At which biaxial strain in the (0001) plane does the density of CuAuSn2 (P-6m2) come to 9.384 g/cm³, within 0.020 g/cm³? We answer this with MACE-MPA-0 calculations in MACE 0.3.16. Runs are available at -1.6, -0.8, 0, +0.8 and +1.6 % and at no other setting.

We start at 0 % and obtain 9.568 g/cm³. It is known that stretching a crystal usually lowers its density. As the present result is too high, the search continues with +0.8 % and finds 9.477 g/cm³. From the last two runs, a linear estimate puts the target at about +1.62 %. The run at +1.6 %, the nearest available setting, returns 9.382 g/cm³. The result lies within the tolerance, which ends the search after three runs.

The table below lists every run described above, in the order we carry them out.

```
strain (%),density (g/cm³)
0,9.568
0.8,9.477
1.6,9.382
```